For MgZn3Cd2O6 (Cm), I searched for the biaxial strain in the (100) plane that sets its volume per atom to 13.69 Å³, within 0.02 Å³, using PW91 in SIESTA. Only the following settings could be computed: -2, -1, 0, +1 and +2 %.

I began with +1 %, which gives 13.80 Å³. So far the value was too high. It is well established that stretching a crystal usually gives it more volume, so the next setting to try was -1 %, and it gave 13.57 Å³. Drawing a straight line through the last two results, I expect the target near 0.0 %. I ran the closest available setting, 0 %, and got 13.69 Å³. That is close enough to the target of 13.69 Å³, so the search ends after three runs.

I have gathered all of these runs in the table that follows, listed in the order I ran them.

| strain (%) | volume per atom (Å³) |
|---|---|
| 1 | 13.80 |
| -1 | 13.57 |
| 0 | 13.69 |